Which of these 11 crystals with the zinc-blende structure has a cohesive energy of 3.05 eV/atom, within 0.09 eV/atom? The cohesive energy is calculated with AFQMC in the unnamed plane-wave code, one candidate at a time. The crystal structures were relaxed with r2SCAN before these calculations.

We already have the mean atomic mass for all candidates, as shown here:

| candidate | mean atomic mass (u) |
|---|---|
| BP | 20.89 |
| GaSb | 95.74 |
| InP | 72.90 |
| CaSe | 59.52 |
| GaP | 50.35 |
| GaAs | 72.32 |
| AlN | 20.49 |
| AlSb | 74.37 |
| BAs | 42.87 |
| ZnTe | 96.49 |
| AlP | 28.98 |

The choice is guided by earlier results for crystals with the zinc-blende structure, where the cohesive energy is mostly lower when the mean atomic mass is higher. The first candidate is AlN, with a cohesive energy of 5.80 eV/atom. That is too high, so next comes a crystal with a higher mean atomic mass: ZnTe, at 96.49 u. It gives 2.46 eV/atom. Drawing a straight line through the last two points, the target should sit near a mean atomic mass of 83.06 u. AlSb is nearest among those left, with 74.37 u, and comes out at 3.48 eV/atom. The result is above the target, so the next candidate should have a higher mean atomic mass. GaSb, with 95.74 u, comes out at 3.11 eV/atom. That fits, so the search stops with this crystal.